# Target density for NaZnAs (P4/nmm): search over biaxial strain in the (001) plane

At which biaxial strain in the (001) plane does the density of NaZnAs (P4/nmm) come to 4.720 g/cm³, within 0.008 g/cm³? Calculations with PET-MAD-S 1.6+D3(BJ) in UPET are used to answer this. Runs can be performed at -2.25, -1.5, -0.75 and 0 %, and at no other setting.

The first run, at 0 %, gives 4.665 g/cm³.

It is known that stretching a crystal usually lowers its density. As the value was too low, the search moved to -0.75 %, and the result was 4.716 g/cm³.

The result agrees with the target of 4.720 g/cm³ within the tolerance, so no further runs were made.